### Solving for share of Au replaced by Pd: the mean nearest-neighbour distance of Au (fcc)

We look for the share of Au replaced by Pd that brings the mean nearest-neighbour distance of Au (fcc) to 2.782 Å within 0.007 Å, using EAM in LAMMPS 22 Jul 2025. The set of possible settings consists of 0, 25, 50, 75 and 100 % and nothing in between.

The first run, at 25 %, gives 2.851 Å. This exceeds the target, and one point cannot tell the direction. A second run at 50 % gives 2.815 Å.

The linear estimate from the last two runs points to about 73 %. We run at 75 %, the closest available setting, and obtain 2.785 Å. That is close enough to the target 2.782 Å, and the search ends. It takes three runs in total.